### Exercise: screening crystals of space group P-3m1 that contain platinum for a target heat capacity at 300 K

Problem: which of 10 crystals of space group P-3m1 that contain platinum has a heat capacity at 300 K of 24.39 J/(K·mol of atoms), within 0.20 J/(K·mol of atoms)? We calculate the heat capacity at 300 K one candidate at a time, with PBEsol in VASP.

Each candidate's mean atomic mass is given below. These values are known before the search begins.

| candidate | mean atomic mass (u) |
|---|---|
| K2PtC2 | 59.5 |
| Cu3Pt2 | 116.2 |
| Ga3Pt2 | 119.9 |
| Rb2PtC2 | 78.0 |
| CuPtSb2 | 125.5 |
| Sc3AuPt2 | 120.3 |
| Al3Pt2 | 94.2 |
| Sc3Au2Pt | 120.6 |
| AgPt | 151.5 |
| Cs2PtC2 | 97.0 |

Earlier results give us a guide for crystals of space group P-3m1 that contain platinum. The mean atomic mass and the heat capacity at 300 K mostly rise together in them. So a higher mean atomic mass points to a higher heat capacity at 300 K.

A first calculation for Rb2PtC2 yields a heat capacity at 300 K of 21.23 J/(K·mol of atoms).

This is too low. So we choose a crystal with a higher mean atomic mass: CuPtSb2, with 125.5 u. It gives 25.00 J/(K·mol of atoms).

The linear estimate gives a mean atomic mass of 117.8 u. The best match left is Cu3Pt2, at 116.2 u. The calculation gives 24.51 J/(K·mol of atoms).

The value matches the target within the tolerance. This crystal is the one sought, found after three runs.